The question is which biaxial strain in the (0001) plane brings the density of Al2PN (P3m1) to 2.84 g/cm³ within 0.01 g/cm³. It is answered by runs with LDA in SIESTA 5.4.2. The available settings are limited to -2, -1, 0, +1 and +2 %.

The search begins at 0 %, which gives 2.80 g/cm³. So far the value is too low. It is known that stretching a crystal usually lowers its density. This points to -1 % as the next setting. The result is 2.84 g/cm³. This matches the target of 2.84 g/cm³ within the tolerance. The search stops here.